At what strain along [001] under uniaxial stress does the volume per atom of GeSnSb2Te5 (Cm) reach 32.94 Å³, within 0.04 Å³? We answer this with calculations using PBE in GPAW. Only the following settings are available for runs: -1, 0, +1 and +2 %.

Starting at 0 %, we find 33.23 Å³. Here stretching a crystal usually gives it more volume. With the value so far too high, that places the next run at -1 %, and the result there is 32.94 Å³. We have reached the target of 32.94 Å³ within the tolerance, which ends the search.